For VW (Cmmm) I looked for the biaxial strain in the (001) plane that gives a Fermi velocity of 5.130 ×10⁵ m/s, accepting a deviation of up to 0.030 ×10⁵ m/s. The calculations were done with PBEsol in GPAW 26.7.0. Structural relaxation was done separately, with PBE, before the calculations reported here. The settings open to me are -4.5, -3, -1.5 and 0 %. Nothing in between can be run.

At -1.5 % the result is 4.899 ×10⁵ m/s. The result lies below the target. To see which way the value moves, I made a second run at -4.5 %. It comes out at 5.532 ×10⁵ m/s.

From the last two runs, a linear estimate points to about -2.6 %, so I chose -3 % as the nearest available setting. It gives 5.137 ×10⁵ m/s. The result is within tolerance of the target, so no further runs are needed. Total: three runs.